Here we search for a minimum direct gap of 1.5 eV, within 0.2 eV, among 13 crystals of space group P-4m2. Candidates are calculated one at a time with rSCAN in VASP 6.6.1. The structures used here come from an earlier relaxation with PBE.

Each candidate comes with a known mean atomic mass, shown in this table.

| candidate | mean atomic mass (u) |
|---|---|
| HgZnTe2 | 130.29 |
| LuNbO4 | 55.31 |
| ZrTiO4 | 33.85 |
| HfSnO4 | 60.20 |
| ScNbO4 | 33.64 |
| ZrTiSe4 | 75.83 |
| Cs2Pb2Br3Cl3 | 102.63 |
| ZrHf3O8 | 62.89 |
| ZnPbTe2 | 131.94 |
| Cs2Sn2Br3Cl3 | 84.93 |
| ZrHfO4 | 55.62 |
| MgZnTe2 | 86.22 |
| ScTaO4 | 48.32 |

To choose the next candidate, we use a trend seen in earlier results for crystals of space group P-4m2: those with a higher mean atomic mass mostly have a smaller minimum direct gap.

First we calculate ZrHfO4 and obtain 4.8 eV. Since we are above the target, we move to a higher mean atomic mass and try ZnPbTe2, with a mean atomic mass of 131.94 u. This gives 1.5 eV. We have found it: ZnPbTe2, with 1.5 eV, after two runs.